Mean nearest-neighbour distance of Ba3Ti2TaO9 (P4/mmm) as a function of strain along [100] under uniaxial stress

For Ba3Ti2TaO9 (P4/mmm), which strain along [100] under uniaxial stress gives a mean nearest-neighbour distance of 2.1657 Å? Within 0.0010 Å is close enough. Calculations with PBE in VASP 6.6.1 will tell. Only a fixed set of settings is allowed: -4.5, -3, -1.5 and 0 %.

A first calculation at 0 % gives 2.1718 Å. The result so far is too high. Physics gives a guide here: stretching a crystal usually moves its atoms apart. Following it, we choose -3 % and obtain 2.1578 Å.

A linear estimate from the last two points puts the target near -1.3 %. We run at -1.5 %, the closest setting on offer, and get 2.1662 Å. This is within the tolerance, so the search ends.